## Finding the pressure that brings FePt (P4/mmm) to a chosen lattice parameter c

At which pressure does the lattice parameter c of FePt (P4/mmm) reach 2.7385 Å, within 0.0020 Å? Calculations with PET-OMat-S in UPET answer this. Only the settings 0, 1.5, 3 and 6 GPa are available for calculation.

The first run, at 0 GPa, gives 2.7450 Å.

The value so far is too high. Since pressure usually shortens the lattice parameters, the next run moves to 1.5 GPa, which gives 2.7396 Å.

This one is within the tolerance, and the search finishes.